In this example, runs with PET-OMAD-S in UPET 0.3.1 are made at different settings of biaxial strain in the (001) plane until the volume per atom of NbV4Si3 (I4/mcm) lies within 0.05 Å³ of 14.02 Å³. Only the settings 0, +1.2, +2.4 and +3.6 % can be computed.

Starting at 0 %, the calculation gives 13.40 Å³.

The current value is too low, and stretching a crystal usually gives it more volume. Accordingly, +1.2 % is chosen next. It gives 13.63 Å³.

A straight line through the last two points puts the target near +3.2 %. We run at +3.6 %, the nearest available setting, and obtain 14.10 Å³.

Between +1.2 % and +3.6 % the value passes the target. The next run, at +2.4 %, yields 13.86 Å³.

The target of 14.02 Å³ falls between the results of two adjacent settings, +2.4 % and +3.6 %. Both miss the tolerance. The nearer result belongs to +3.6 % and is 14.10 Å³. On a straight line between the two results, the target is reached at about +3.2 %.

For reference, the runs described so far are listed below in chronological order.

```
strain (%)  volume per atom (Å³)
0                          13.40
1.2                        13.63
3.6                        14.10
2.4                        13.86
```